At which biaxial strain in the (0001) plane does KNbO3 (R3m) have a minimum direct gap of 3.575 eV? Tolerance 0.010 eV. Runs use LAK in VASP. We can compute at -2, -1, 0, +1 and +2 % and at no other settings.

Initial setting 0 %. Got 3.717 eV.

Too high. One run does not show which way to go. Second run at +2 %: 3.799 eV.

Wrong direction. Next: −2 %, on the other side. It gives 3.576 eV.

The result is within the tolerance. The search is finished after three runs.